For Al2AsP (R3m), which share of P replaced by Sb gives a band gap of 1.08 eV, within 0.05 eV? I find out by running PBE calculations in GPAW. Keep in mind that the calculations cover just 0, 33.3, 66.7 and 100 %. Values in between were not computed.

Starting at 0 %, I obtain 1.42 eV. My first run already used a setting at one end of the range, and its value came out too high. That leaves only settings on one side, so I try 33.3 % next. It gives 1.29 eV.

The linear estimate from the last two runs is about 87 %. I use 100 %, the nearest available setting, which gives 0.41 eV. The target lies between the results at 33.3 % and 100 %, so I try 66.7 %, which lies between them. It gives 1.09 eV. The result lies within the tolerance, so I am done after four runs.